At which strain along [11-20] under uniaxial stress does the uniaxial stress of V2Sn2SeS7 (P3m1) reach 1.08 GPa, within 0.20 GPa? Calculations with PET-OMat-S+D3(BJ) in UPET answer this. The settings open to calculation are -2, -1, +1 and +2 %, and no others.

Starting at -1 % gives -1.05 GPa.

The current value is too low. It is known that more stretching needs more tensile stress. The next setting is therefore +1 %, giving 0.99 GPa. This is within the tolerance. The search is complete after two runs.